## Tuning the volume per atom of Zr3PtS8 (R-3m) through the biaxial strain in the (11-20) plane

For Zr3PtS8 (R-3m), the goal is a volume per atom of 22.39 Å³ within 0.05 Å³, and PBE calculations in VASP 6.6.1 are used to find the biaxial strain in the (11-20) plane that achieves it. Only the settings -3, -2, -1 and 0 % were available for the calculations, and any answer must be drawn from them.

Starting at 0 %, the calculation returns 22.75 Å³. The value so far was too high. Because stretching a crystal usually gives it more volume, the next run used -1 %, which gave 22.42 Å³. This meets the target of 22.39 Å³ within the tolerance, and the search stops.